**Search over biaxial strain in the (0001) plane for a chosen density of AlGa2InO6 (R3)**

Target: a density of 5.948 g/cm³ for AlGa2InO6 (R3), within 0.009 g/cm³. Calculations with PBE in VASP search over biaxial strain in the (0001) plane. Available settings for runs: -0.75, 0, +0.75 and +1.5 %, and none in between.

Starting at 0 % gives 6.004 g/cm³. The current value is too high. As stretching a crystal usually lowers its density, the search steps to +1.5 % and obtains 5.887 g/cm³. On a straight line through the last two points, the target lies at about +0.72 %. A run at the nearest setting, +0.75 %, gives 5.945 g/cm³. This is within tolerance of the target, 5.948 g/cm³, and the search ends after three runs.